Which compressive stress along z brings the band gap of Mg2Ge (antifluorite) to 0.07 eV, within 0.01 eV? Calculations with PBE, carried out in the unnamed code, settle this. The available runs are limited to -5, -3, -1 and 0 GPa.

The first run, at 0 GPa, gives 0.17 eV. With the first run at the edge of the range and its value too high, one side of the range is closed. The next run is at −3 GPa. Its value is 0.08 eV. With this result the target is met within the tolerance. In total the search took two runs.